The task is to find a minimum direct gap of 0.55 eV, within 0.03 eV, among 12 crystals that contain manganese. Candidates are calculated one at a time using r2SCAN in the unnamed plane-wave code.

For each candidate, the formation energy is known from earlier calculations and is shown below.

| candidate | structure | formation energy (eV/atom) |
|---|---|---|
| MnTe | NiAs type | −0.574 |
| HfMnIrGe | F-43m | −0.397 |
| LaMnSbO | P4/nmm | −2.037 |
| LaMnAsO | P4/nmm | −2.213 |
| ZrMnIrGe | F-43m | −0.368 |
| LaMnPO | P4/nmm | −2.247 |
| MnF2 | P4_2/mnm | −2.908 |
| LaMnBiO | P4/nmm | −1.895 |
| TiMnIrGe | F-43m | −0.518 |
| MnN | zinc blende | −0.246 |
| TiMnRhGe | F-43m | −0.545 |
| NbMnAlCo | F-43m | −0.272 |

Earlier results for crystals that contain manganese show that those with a higher formation energy mostly have a smaller minimum direct gap. This guides the choice of candidates. First, LaMnAsO: the result is 1.25 eV. Too high. The next choice is MnTe, whose formation energy of −0.574 eV/atom is higher, and its result is 1.34 eV. MnTe did not follow the expected trend: its result lies further from the target. Other factors besides the formation energy matter, and the search continues. To bring the value down, the next candidate has a higher formation energy. This is MnN at −0.246 eV/atom, giving 0.57 eV. That meets the target of 0.55 eV within the tolerance. The search ends here, after three runs.